Finding a crystal with a set Young's modulus among crystals of space group Immm

This search runs through 12 crystals of space group Immm one by one. It stops at a Young's modulus of 39 GPa, within 8 GPa. All calculations use MACE-MPA-0 in MACE 0.3.16.

Each candidate has a mean nearest-neighbour distance from earlier calculations. These are listed below.

```
candidate   mean nearest-neighbour distance (Å)
SnPb2TeSe2                                3.099
Co2Ni2Rh                                  2.466
TiTaSi2                                   2.590
Ba2Sn3                                    3.276
Hf2AlSi2                                  2.538
Co4Pd                                     2.436
Ni4Rh                                     2.480
Li9Sb2As                                  2.701
Ca2MgSe3                                  2.858
MnFeNi5Pt                                 2.526
Y2ScSb3                                   3.023
Cd5SeS4                                   2.741
```

Earlier results for crystals of space group Immm show a trend. Those with a larger mean nearest-neighbour distance mostly have a lower Young's modulus. This guides the choice. Co4Pd is calculated first. It gives 233 GPa. Too high. Y2ScSb3, with a larger mean nearest-neighbour distance of 3.023 Å, comes next. It yields 91 GPa. Linear estimate for the mean nearest-neighbour distance: about 3.238 Å. Nearest remaining candidate: Ba2Sn3, at 3.276 Å. Result: 34 GPa. This crystal meets the target of 39 GPa. The search stops.